### Crystals that contain niobium: selection by transverse speed of sound

Goal: among 13 crystals that contain niobium, find one with a transverse speed of sound of 3.28 km/s, within 0.04 km/s. Transverse speed of sound is calculated one candidate at a time with SevenNet-0 in SevenNet 0.13.0. The table lists the known mean atomic mass of each candidate.

```
candidate,structure,mean atomic mass (u)
Nb5MoN6,Cmmm,53.71
Ti2NbSnO8,Imm2,36.28
Nb2CO,Imm2,53.46
ZrHfTiNbSi4,Pm,65.35
ZrNb3O8,P2/m,41.49
HfTi2NbO8,Pmmm,41.26
ZrNb3N4,P-6m2,53.25
TaNbP2,Pmm2,83.95
BaNaHfNbO6,F-43m,52.77
TaNbSiC,R3m,78.49
Hf3Nb3CrN7,Cm,68.87
TiNb2Co8Mo,P3m1,66.76
Sr2NbSnO6,P4/mmm,48.29
```

Earlier results on crystals that contain niobium show a trend: where mean atomic mass is higher, transverse speed of sound is mostly lower. Candidates are chosen with this in mind. Starting point ZrNb3N4, result 3.49 km/s. This is too high, so a crystal with a higher mean atomic mass comes next: ZrHfTiNbSi4, whose mean atomic mass is 65.35 u. It gives 3.01 km/s. Straight-line estimate for mean atomic mass: 58.54 u. Of the remaining crystals, Nb5MoN6 (53.71 u) comes closest. Result 3.30 km/s. This crystal is the one the search was looking for.